Which of the crystals of space group P-4m2 has the wanted mean nearest-neighbour distance

The aim is to find, among 15 crystals of space group P-4m2, one whose mean nearest-neighbour distance is 2.714 Å within 0.030 Å. Candidates are done one at a time, with mBEEF in VASP.

Known beforehand is the mean atomic mass of every candidate:

\begin{tabular}{lr}
\hline
candidate & mean atomic mass (u) \\
\hline
Al2W5Mo & 133.64 \\
Al2CS & 24.51 \\
MgZnSe2 & 61.91 \\
ZnCdTe2 & 108.25 \\
Na4InBH8Cl2O8 & 17.69 \\
TaAl2W5 & 144.26 \\
NbAl2W5 & 133.26 \\
Be4Te3Se & 62.23 \\
B2AsP & 31.88 \\
Al2AsP & 39.96 \\
Al2CO & 20.49 \\
HgPbSe2 & 141.43 \\
Ge3Pb & 106.27 \\
TiAl2W5 & 127.63 \\
GaAlP2 & 39.66 \\
\hline
\end{tabular}

Earlier results on crystals of space group P-4m2 give a trend. Where the mean atomic mass is higher, the mean nearest-neighbour distance is mostly larger. The choice of candidate follows it.

1. The first calculation, for Be4Te3Se, gives 2.374 Å.
2. Since this falls short of the target, the search moves to a higher mean atomic mass. ZnCdTe2 has 108.25 u and gives 2.711 Å.

This is the crystal that was sought. The search ends.